Data for crystals that contain chlorine: locating a given band gap

Calculations with r2SCAN in the unnamed code are used to find, among 11 crystals that contain chlorine, one whose band gap is 5.5 eV within 0.2 eV. Candidates are taken one at a time.

Previous calculations give the shortest interatomic distance for each of the candidates. These values are set out in the table that follows.

```
candidate                   shortest distance (Å)
Cs2NaScCl6 (Fm-3m)                          2.494
KCl (rock salt)                             3.146
CsCl (CsCl type)                            3.586
NaZnCl3 (cubic perovskite)                  2.429
MnCl3 (ReO3 type)                           2.369
LiCl (rock salt)                            2.556
RbCl (rock salt)                            3.307
NaCl (zinc blende)                          2.675
NaCl (rock salt)                            2.804
CuCl (zinc blende)                          2.320
AgCl (CsCl type)                            2.940
```

For crystals that contain chlorine, previous results indicate that the shortest interatomic distance and the band gap tend to rise together, a larger shortest interatomic distance mostly accompanying a larger band gap. The next candidate is chosen with this in mind.

The search starts with AgCl, which gives 1.2 eV. This is too low, so the next candidate has a larger shortest interatomic distance: CsCl, with 3.586 Å. It gives 5.9 eV. Too high, so the search moves to a smaller shortest interatomic distance. RbCl, at 3.307 Å, yields 5.5 eV. The crystal sought has therefore been found, after three runs.